Calculations with PBE+D3(BJ) in VASP are used to find the biaxial strain in the (0001) plane at which the band gap of MoTeSe (P-3m1) comes to 0.464 eV, to within 0.007 eV. Calculations are available only at -3.6, -2.4, -1.2 and 0 %.

A first calculation at 0 % yields 0.327 eV. A value that is too low at the very edge of the range leaves only one direction open. Accordingly, −1.2 % is tried next, with a result of 0.367 eV. The last two results, joined by a straight line, point to about −4.1 %. The nearest available setting is used, at −3.6 %, and gives 0.467 eV. With this result inside the tolerance, the search is complete after three runs.